The aim is to find the pressure at which ReO3 (ReO3 type) has a Fermi velocity of 8.878 ×10⁵ m/s, within 0.020 ×10⁵ m/s. Method: PBEsol in Quantum ESPRESSO. The search is limited to 0, 5, 10 and 15 GPa, as runs at other settings are not possible.

The search starts at 15 GPa, with a result of 9.172 ×10⁵ m/s. Starting at the extreme setting left a value that is too high. Every remaining setting lies on one side. The next run uses 5 GPa and gives 8.865 ×10⁵ m/s. This is within the tolerance of the target, so the search ends.